At which biaxial strain in the (0001) plane does the density of Sc2AlInO6 (R3) come to 5.055 g/cm³, within 0.004 g/cm³? I used LDA calculations in the unnamed code to find out. I can only run the calculation at the following settings: 0, +0.5, +1 and +1.5 %.

At 0 %, the first run gives 5.111 g/cm³.
The current value is too high. From physics, stretching a crystal usually lowers its density. The next setting is therefore +1 %, and there the value is 5.056 g/cm³.
The result meets the target of 5.055 g/cm³ within the tolerance, so the search ends after two runs.